The question is at which strain along [100] under uniaxial stress the maximum zone-centre phonon frequency without LO shift of CaMgF4 (Cmmm) reaches 451.5 cm⁻¹, within 1.0 cm⁻¹. Calculations with PBE in VASP provide the answer. Calculations are available only at 0, +1.2, +2.4 and +3.6 %, so the search is confined to these settings.

The first calculation, at 0 %, gives 459.6 cm⁻¹. With the first run placed at one end of the range of settings and its result too high, the remaining candidates all lay on one side, and the following run, at +1.2 %, gave 454.1 cm⁻¹. A further step in the same direction, to +2.4 %, yields 449.0 cm⁻¹. The search thus closes without a match. The results at +1.2 % and +2.4 % lie on either side of the target of 451.5 cm⁻¹, with +2.4 % the nearer at 449.0 cm⁻¹, but neither is within the tolerance. Joining the two results by a straight line puts the target at approximately +1.8 %.

The following table gathers all of the runs described above, arranged in the order in which they were made.

| strain (%) | max. phonon at Γ, no LO shift (cm⁻¹) |
|---|---|
| 0 | 459.6 |
| 1.2 | 454.1 |
| 2.4 | 449.0 |